Among 10 crystals of three elements, we looked for a volume per atom of 25.431 Å³ to within 0.600 Å³, calculating one candidate at a time with r2SCAN+D3(BJ)-ATM in the unnamed code. The mean atomic mass was already known for every candidate and is listed below.

```
candidate	mean atomic mass (u)
Zn3BeTe4 (P-43m)	89.44
TiVS4 (P-3m1)	37.84
Rb2PtCl6 (Fm-3m)	64.30
ZrTiN2 (R-3m)	41.78
ZnBe3Te4 (P-43m)	75.35
LiAlO2 (P4_12_12)	16.48
AlAgO2 (P6_3/mmc)	41.71
TiSnO4 (I4_1md)	38.43
VSnS4 (P-3m1)	49.65
NbMoSi4 (C2/m)	50.20
```

For crystals of three elements, earlier results indicated that the volume per atom is mostly larger where the mean atomic mass is higher. The choice was guided by this.

The first candidate was LiAlO2, and its volume per atom came out as 10.286 Å³. The result fell short of the target, so we went to Rb2PtCl6, whose mean atomic mass of 64.30 u is higher. It gave 26.811 Å³. Too high. The next candidate, NbMoSi4, had a lower mean atomic mass of 50.20 u and came out at 13.840 Å³. Between 50.20 u and 64.30 u was where the mean atomic mass of the wanted crystal should have been, according to the search rule and the results collected. When the search ended, no candidate left untried had a mean atomic mass in that range. The result nearest to it came from Rb2PtCl6, at 26.811 Å³.